Searching crystals of three elements for a target maximum zone-centre phonon frequency without LO shift

This search looks for a maximum zone-centre phonon frequency without LO shift of 245.16 cm⁻¹, within 20.00 cm⁻¹, among 12 crystals of three elements, calculating one candidate at a time with SevenNet-l3i5 in SevenNet.

Earlier calculations provide these volumes per atom for the candidates:

```
candidate  structure  volume per atom (Å³)
CoCu2Au        F-43m                13.368
ThCdSe3         Cmcm                26.357
AlFeCo2      Heusler                11.602
Al2NiRu       P4/mmm                13.065
CoPt2Si6       P-3m1                14.829
Pd7Si2Ge2       P3m1                15.989
GaInBi2     P4_2/nmc                30.208
B3AsP2        Cmc2_1                12.405
Cd2Ru2O7       Fd-3m                12.261
Na2BeO2       I4/mmm                13.148
Sr2PdSe3        Immm                27.924
MgScCu2      Heusler                16.064
```

Among crystals of three elements, earlier results link a larger volume per atom to a lower maximum zone-centre phonon frequency without LO shift in most cases. The search uses this.

1. The search starts with ThCdSe3, which gives 207.25 cm⁻¹.
2. Too low, so the search moves to a smaller volume per atom and takes MgScCu2 (16.064 Å³), which yields 249.07 cm⁻¹.

The target is met by MgScCu2, at 249.07 cm⁻¹, after two runs.